Films with (100) faces screened for a given ionisation energy

We searched 13 films with (100) faces for one with an ionisation energy of 6.383 eV, within 0.200 eV, calculating the ionisation energy of each candidate in turn with HSE06@PBE in GPAW 26.7.0. Structural relaxation had been carried out earlier with PBEsol, and the relaxed structures were used as given. Before the search began, we collected the band gap of each candidate from earlier calculations, as shown in the table.

```
candidate,crystal structure,film,band gap (eV)
GaPO4(100),I-4,9.9 Å,5.142
ZnSiN2(100),Pna2_1,10.5 Å,3.485
YAgTe2(100),P-42_1m,10.4 Å,1.295
Al2InP3(100),I-4m2,5.9 Å,1.073
SnSiO4(100),Pmn2_1,5.9 Å,3.106
NaLaCd4P4(100),P2/m,14.0 Å,1.629
AlGa4As5(100),Imm2,4.0 Å,2.265
Sr2MgB2S6(100),C2/m,14.5 Å,2.559
In2SeS(100),Pmn2_1,6.1 Å,1.278
SrBrF(100),P4/nmm,4.2 Å,5.928
Zn2HgTe2Se(100),Imm2,6.4 Å,2.033
LiGaS2(100),Pmn2_1,13.3 Å,3.338
NaN3(100),C2/m,17.7 Å,5.369
```

We used a trend seen in earlier results for films with (100) faces: a larger band gap mostly went with a higher ionisation energy.

1. First, GaPO4(100) was calculated, giving an ionisation energy of 9.872 eV.
2. That was too high, so a crystal with a smaller band gap came next: YAgTe2(100), whose band gap was 1.295 eV. It gave 5.587 eV.
3. From the last two results, a linear estimate pointed to a band gap of about 2.010 eV. Among the remaining candidates, Zn2HgTe2Se(100) was closest, with 2.033 eV, and its result was 5.675 eV.
4. Because the last result was too low, Sr2MgB2S6(100), with a larger band gap of 2.559 eV, was calculated next and gave 5.121 eV.
5. Sr2MgB2S6(100) did not follow the rule of thumb, and its result ended further from the target. The band gap therefore did not fully decide the outcome, and we carried on. With the result too low, we chose ZnSiN2(100), whose band gap of 3.485 eV was larger. Its calculation gave 6.562 eV.

That result matched 6.383 eV within the tolerance, so the search stopped after five runs.